We searched for the pressure that brings the density of LiLaHfTiO6 (F-43m) to 6.114 g/cm³ within 0.020 g/cm³, calculating each setting with PBE in VASP 6.6.1. The available runs are restricted to 0, 2.5, 5 and 10 GPa, and intermediate settings were not computed.

The search began at 2.5 GPa, where the value is 6.200 g/cm³.

Given that pressure raises the density, a value that is too high points toward 0 GPa, and the run there gave 6.115 g/cm³.

This lies within the tolerance around the target of 6.114 g/cm³, so the search ends after two runs.